This entry determines, by MACE-MPA-0 calculations in MACE, the share of Co replaced by Ir at which TiAlCoRu (F-43m) attains a volume per atom of 13.69 Å³ within 0.04 Å³. For this question I am restricted to runs at 0, 33.3, 66.7 and 100 %.

A first calculation at 66.7 % yields 13.97 Å³. This lies too high, but from one point I cannot tell which way the setting should move. A second run at 0 % gives 13.35 Å³. A linear estimate from the last two runs puts the target near 37 %. I run at 33.3 %, the closest available setting, and get 13.67 Å³. The result falls inside the tolerance, and I stop the search at this point.